A target electronic permittivity of 5.103 for GaAlN2 (P3m1), within 0.006, is approached by varying the strain along [0001] under uniaxial stress, with each run computed using PBEsol in VASP 6.6.1. No settings other than -2.4, -1.2, 0, +1.2 and +2.4 % were available for the calculations.

A value of 5.127 results from the initial calculation at 0 %. Being too high, this value is followed by a second run at −2.4 %, which is needed to determine the direction of change and gives 5.081.

A straight line through the last two runs reaches the target at about −1.3 %. The nearest available setting, −1.2 %, gives 5.100. The tolerance is therefore satisfied, and the search was completed after three runs.